The volume per atom of Ni6PtIrSi8 (Pm) as a function of biaxial strain in the (001) plane

The question is this. At which biaxial strain in the (001) plane does the volume per atom of Ni6PtIrSi8 (Pm) reach 12.346 Å³, within 0.030 Å³? We answer it with calculations using PBEsol in VASP. Not every setting can be computed. The runs are limited to -2.4, -1.2, 0, +1.2 and +2.4 %.

The search begins at +1.2 %, and this run gives 12.703 Å³. Here the result is too high. Since stretching a crystal usually gives it more volume, we can tell where to look rather than guess. The next run uses -1.2 %, and it yields 12.410 Å³.

The last step went the right way but not far enough. The next run goes further, to -2.4 %, and gives 12.271 Å³. The search ends without a match. The results for -2.4 % and -1.2 % bracket 12.346 Å³, yet neither falls within the tolerance. We keep -1.2 % as the closest, at 12.410 Å³. A linear estimate places the target near -1.8 %.